**Tuning the volume per atom of SnBiSbS4 (I-4m2) through the pressure**

Using optB88-vdW in CP2K, we look for the pressure that brings the volume per atom of SnBiSbS4 (I-4m2) to 25.26 Å³, within 0.07 Å³. What we have to work with is a fixed set of settings, namely 0, 1, 2 and 3 GPa.

We start at 2 GPa, which gives 25.71 Å³.

What we have so far is too high. Physics helps here: pressure lowers the volume per atom. Following that, the next setting is 3 GPa, and it gives 25.28 Å³. So we have hit the target of 25.26 Å³ within the tolerance, and it took two runs in total.